At what thickness of a film with (100) faces does GeO2 (rutile) have an electron affinity of 5.955 eV, within 0.020 eV? Calculations with HSE06 in VASP answer this. Structural relaxation preceded these calculations and was done with PBE. Calculations are available only at the following settings: 4.5, 6.7, 8.9 and 11.2 Å.

A first calculation at 8.9 Å returns 6.097 eV. Since one run cannot show the direction, a second is made at 11.2 Å after this high value. It returns 6.196 eV.

The direction was wrong. At 6.7 Å, on the other side, the result is 5.958 eV. The search is complete after three runs, since the result lies within the tolerance.